We want to find the biaxial strain in the (001) plane that brings the density of Si7Sn (Amm2) to 2.88 g/cm³, with a tolerance of 0.01 g/cm³, using GFN1-xTB calculations in tblite. Only the settings -2, -1, 0, +1 and +2 % are open to calculation, so the search proceeds over this list alone.

The first run, at +1 %, gives 2.82 g/cm³.

So far the value is too low. Since stretching a crystal usually lowers its density, the next setting should lie on the side that corrects this, and we therefore try -1 %, which gives 2.88 g/cm³. The result lies within the tolerance, and the search for 2.88 g/cm³ is complete after two runs.